Finding the biaxial strain in the (001) plane that sets the band gap of Ba2HfTiO6 (P4/mmm)

The aim is to find the biaxial strain in the (001) plane at which Ba2HfTiO6 (P4/mmm) has a band gap of 1.834 eV within 0.001 eV, using PBEsol calculations in VASP 6.6.1. Runs are available only at -1.5, -0.75, 0, +0.75 and +1.5 %.

The search starts at 0 %, where the value is 1.825 eV. The result is below the target. To learn the direction, a run at +1.5 % follows, which gives 1.748 eV. The last step went the wrong way, so the next run is on the other side, at -0.75 %. It gives 1.832 eV. The step helped but did not suffice. At -1.5 %, further along, the result is 1.834 eV. The search is complete after four runs, since this value is within the tolerance.